### Films with (110) faces screened for a target ionisation energy

Among 11 films with (110) faces, which one has an ionisation energy of 8.339 eV, within 0.100 eV? To answer this, we calculate the ionisation energy with r2SCAN in GPAW, one candidate after another. Earlier calculations give the band gap for every candidate. The following table lists them.

```
candidate    crystal structure    film  band gap (eV)
AgGaS2(110)              I-42d   4.1 Å           2.91
CdSe(110)          zinc blende  10.8 Å           1.62
AlSb(110)          zinc blende  11.0 Å           0.84
HfSnO4(110)             I4_1md   9.7 Å           3.02
LiMgAs(110)       half-Heusler   6.6 Å           1.62
KCl(110)             CsCl type   7.9 Å           5.01
TaAlO4(110)             I4_1md   6.9 Å           3.89
ZnTe(110)          zinc blende  12.8 Å           2.16
InAs(110)          zinc blende   6.4 Å           0.73
ZnS(110)           zinc blende   5.7 Å           2.84
TiCoBi(110)       half-Heusler  10.5 Å           0.35
```

Among films with (110) faces, a larger band gap mostly goes with a higher ionisation energy. We use this to guide the search.

1. A first calculation, for InAs(110), gives an ionisation energy of 5.134 eV.
2. The value is too low. A larger band gap is called for, so TaAlO4(110) comes next (3.89 eV). The result is 8.288 eV.

The search is complete after two runs. This is the crystal sought.